The search covers 9 crystals that contain lutetium and seeks a band gap of 3.714 eV, within 0.100 eV. The band gap of each candidate is calculated separately with PBE in ABINIT 10.8.3. Each candidate's mean atomic mass is known in advance and appears in the following table.

```
candidate  structure  mean atomic mass (u)
LuAl2GaO6         R3                 39.47
LuAlO3            Cm                 49.99
LuVO4       I4_1/amd                 48.32
LuTlS2          R-3m                110.87
LuYZnOs        F-43m                129.87
Lu2ZrB6         R-3m                 56.22
LuBe2N2Cl      P-6m2                 42.74
LuYMgOs        F-43m                119.60
LuH2        fluorite                 59.00
```

Among crystals that contain lutetium, a higher mean atomic mass mostly goes with a smaller value of band gap, according to earlier results. The search makes use of this. Starting with LuH2, the band gap is found to be 0.000 eV. Too low a value calls for a lower mean atomic mass, so LuAl2GaO6 (39.47 u) follows. It gives 3.710 eV. This is the crystal that was looked for, and the search ends.